Determination of the pressure at which ZrPdF6 (R-3) attains a given mean nearest-neighbour distance

For ZrPdF6 (R-3), the mean nearest-neighbour distance depends on the pressure. The aim is to find the setting that gives 2.0271 Å within a tolerance of 0.0007 Å, and r2SCAN calculations in VASP 6.6.1 are used for this. It is assumed that runs are possible at 0, 1.5, 3, 4.5 and 6 GPa and at no other settings.

The search is begun at 0 GPa, where 2.0368 Å is found. The next setting is fixed by the observation that pressure usually brings the atoms closer together. As the present value is too high, the run is made at 3 GPa. It gives 2.0304 Å. The linear estimate from the last two runs is about 4.5 GPa. Since 4.5 GPa is the nearest available setting, it is chosen, and it gives 2.0268 Å. This value is accepted, as it lies within the tolerance of the target.

For reference, every run is summarized below in the order of execution.

| pressure (GPa) | mean nearest-neighbour distance (Å) |
|---|---|
| 0 | 2.0368 |
| 3 | 2.0304 |
| 4.5 | 2.0268 |